The aim is to find, among 9 crystals that contain yttrium, one with a volume per atom of 12.57 Å³ to within 0.50 Å³. Each candidate is calculated in turn with r2SCAN in the unnamed plane-wave code.

The known mean atomic mass of all candidates is listed in the following table.

| candidate | mean atomic mass (u) |
|---|---|
| YCu2 (Imma) | 72.0 |
| YSc4N5 (R-3m) | 33.9 |
| YIn3N4 (Cmmm) | 61.2 |
| YSn3 (Fm-3m) | 111.3 |
| Y2ScIn3N6 (Pm) | 54.3 |
| YZn (CsCl type) | 77.1 |
| YAl2GaN4 (Pm) | 33.6 |
| GdY3Cu2O8 (Amm2) | 48.5 |
| NaYSeS (Cm) | 55.7 |

For crystals that contain yttrium, earlier results link a higher mean atomic mass to a larger volume per atom in most cases. Candidates are picked with this in mind.

1. The first result, for YCu2, is 17.64 Å³.
2. Too high. The next choice is GdY3Cu2O8, whose mean atomic mass of 48.5 u is lower, and its result is 12.40 Å³.

That meets the target of 12.57 Å³ within the tolerance. The search ends here, after two runs.